The task is to determine the strain along [1-100] under uniaxial stress that brings the transverse strain of SnSe2 (CdI2 type) to -0.4 %, allowing a deviation of 0.1 %. Each run is a rev-vdW-DF2 calculation in CP2K 2026.2. Consider only -2, -1, +1 and +2 %, since runs at any other setting are not possible here.

The run at -1 % returns 0.4 %. The value so far is too high. Since a crystal that is stretched in one direction usually shrinks across it, the next setting is +2 %. It gives -0.7 %. Drawing a straight line through the last two results puts the target near +1.2 %. The closest setting available is +1 %. It gives -0.4 %. The value is accepted. In total, three runs were made.